### PbI2 (CdI2 type): share of Pb replaced by Sn required for a given volume per atom

We look for the share of Pb replaced by Sn at which PbI2 (CdI2 type) has a volume per atom of 41.5 Å³, within 0.1 Å³. The runs use PBE+D3(BJ) in VASP. Runs can be carried out at 0, 25, 50, 75 and 100 % and at no other setting.

The first run, at 100 %, gives 40.2 Å³.

The first run lies at a limit of the range, and its result is too low. Only one direction is left. The run at 75 % gives 40.6 Å³.

The linear estimate from the last two runs is about 19 %. The next run is at the nearest setting, 25 %, and gives 41.4 Å³.

The tolerance is met, so no further run is needed.